### Target minimum direct gap of KMgF3 (cubic perovskite): search over biaxial strain in the (001) plane

Which biaxial strain in the (001) plane gives KMgF3 (cubic perovskite) a minimum direct gap of 7.163 eV, within 0.010 eV? This is determined with PBEsol in SIESTA. No settings other than 0, +0.8, +1.6 and +2.4 % are available for runs.

The first run, at +1.6 %, gives 7.245 eV. Too high. With one run the direction is unknown, so a second run is made at 0 %: 7.430 eV. A straight line through the last two runs reaches the target at about +2.31 %. The nearest available setting, +2.4 %, gives 7.157 eV. This is within the tolerance. The search is complete after three runs.

The following table collects the runs in the sequence in which they were performed.

```
strain (%)  minimum direct gap (eV)
1.6                           7.245
0                             7.430
2.4                           7.157
```